This search looks among 12 crystals that contain gallium for one with a transverse speed of sound of 4.50 km/s, within 0.07 km/s. Candidates are calculated one by one with PET-MAD-S 1.6 in UPET.

Earlier calculations give the mean nearest-neighbour distance of each candidate. The table lists these values.

<table>
<tr><th>candidate</th><th>mean nearest-neighbour distance (Å)</th></tr>
<tr><td>Ga2InAsN2 (Cm)</td><td>2.07</td></tr>
<tr><td>Al2GaInN4 (Pm)</td><td>1.93</td></tr>
<tr><td>GaIn3As2N2 (Pmm2)</td><td>2.26</td></tr>
<tr><td>Al3GaP4 (P-43m)</td><td>2.37</td></tr>
<tr><td>GaIn6As5P2 (R3m)</td><td>2.56</td></tr>
<tr><td>AlGaSbP (P3m1)</td><td>2.45</td></tr>
<tr><td>GaAlP2 (Pmn2_1)</td><td>2.36</td></tr>
<tr><td>Al3GaSb3As (Pm)</td><td>2.57</td></tr>
<tr><td>Al2Ga2SbP3 (Amm2)</td><td>2.41</td></tr>
<tr><td>Sc2Ga2InN5 (R-3m)</td><td>2.19</td></tr>
<tr><td>Al5Ga2InAs6N2 (Pm)</td><td>2.21</td></tr>
<tr><td>GaIn3Sb2P2 (Fmm2)</td><td>2.54</td></tr>
</table>

Among crystals that contain gallium, a larger mean nearest-neighbour distance mostly goes with a lower transverse speed of sound. This follows from earlier results and guides the search.

The first candidate is GaIn6As5P2. Its transverse speed of sound comes out at 2.27 km/s. Too low. A crystal with a smaller mean nearest-neighbour distance is next. Al2GaInN4 has 1.93 Å and gives 4.45 km/s. This matches the target of 4.50 km/s. The search stops with this crystal.